The share of Cd replaced by Zn required for a target lattice parameter a of K2Cd2O3 (P2_1/c)

At which share of Cd replaced by Zn does the lattice parameter a of K2Cd2O3 (P2_1/c) reach 6.286 Å, within 0.030 Å? PBEsol calculations in VASP answer this. Calculations are available only at the following settings: 0, 25, 50, 75 and 100 %.

The run at 50 % comes first and gives 6.183 Å. This is too low, and one run does not show which way to go. A second run at 75 % gives 6.001 Å. By a linear estimate, the target lies at about 36 %. The next run uses the nearest available setting, 25 %, and gives 6.295 Å. The target of 6.286 Å is thus met within the tolerance, and the search stops here.